My aim is a crystal among 9 films with (110) faces that contain ruthenium with a work function of 4.84 eV, give or take 0.03 eV. I run r2SCAN calculations in the unnamed plane-wave code for one candidate after another.

The table below gives the mean nearest-neighbour distance of each candidate, as known from earlier calculations.

```
candidate           crystal structure                     film  mean nearest-neighbour distance (Å)
Pd2Ir7Ru5Si14(110)                  –  15 Å, Pd at the surface                                2.448
Al2CuRu(110)                   P4/mmm                    6.4 Å                                2.553
Al2NiRu(110)                   P4/mmm                   10.5 Å                                2.490
NbRuSb(110)              half-Heusler                    6.6 Å                                2.582
Al3CuRu2(110)                  P4/mmm                    8.6 Å                                2.521
Sc3AuRu2(110)                  P4/mmm                    9.2 Å                                2.710
TiNbRu2(110)                   P4/mmm                    8.6 Å                                2.614
Ni2Ir7Ru5Si14(110)                  –  15 Å, Ni at the surface                                2.443
Al6Ni5Ru5Si4(110)                   –  10 Å, Si at the surface                                2.463
```

Earlier results for films with (110) faces that contain ruthenium show that those with a larger mean nearest-neighbour distance mostly have a smaller work function, and I used this to guide my choice.

Starting with Pd2Ir7Ru5Si14(110), I get 4.91 eV for the work function.

Since the result is too high, I moved to Al2NiRu(110), whose mean nearest-neighbour distance is larger at 2.490 Å. The result is 4.85 eV.

This is the crystal I was looking for, so the search ends after two runs.